For BaFe2AsP (I4mm), the aim is a mean nearest-neighbour distance of 2.434 Å within 0.002 Å, reached by varying the biaxial strain in the (110) plane. The runs use SCAN in VASP. Runs can be carried out at -3, -1.5, 0, +1.5 and +3 %, and at no other setting.

The opening run is made at +1.5 % and gives 2.441 Å. The value obtained so far is too high. Since stretching a crystal usually moves its atoms apart, the next run uses -1.5 %, which gives 2.416 Å.

Following a straight line through the two latest results leads to about +0.7 %. The nearest setting, 0 %, produces 2.434 Å. The target of 2.434 Å is thereby met within the tolerance, and the search ends after three runs.